I go through 12 crystals of space group I-4m2 one by one, calculating the density with PET-OMAD-S in UPET 0.3.1, until one is within 0.20 g/cm³ of 5.59 g/cm³. For all candidates the mean atomic mass is known beforehand, as listed here:

```
candidate    mean atomic mass (u)
AlGa2PN2                    37.57
Mg2Zn2CdSe5                 68.66
Al2BAsN2                    27.95
Zn3Te2S                     80.57
HfNiRuSi2                   78.88
LiLaBi2O7                   61.44
GaIn2P3                     65.38
In2GeTe2S2                  88.80
Al2InP3                     43.62
YSc2Ga2N5                   38.83
TaMoN                       96.97
GaIn2SbAs2                  95.16
```

In earlier results for crystals of space group I-4m2, mean atomic masses and densities mostly rise together, a higher mean atomic mass with a higher density. That guides which candidate I try.

I start with Zn3Te2S: 5.38 g/cm³. That is below the target. I move to a higher mean atomic mass and take In2GeTe2S2 (88.80 u), which gives 5.71 g/cm³. This crystal meets the target of 5.59 g/cm³, and the search is over.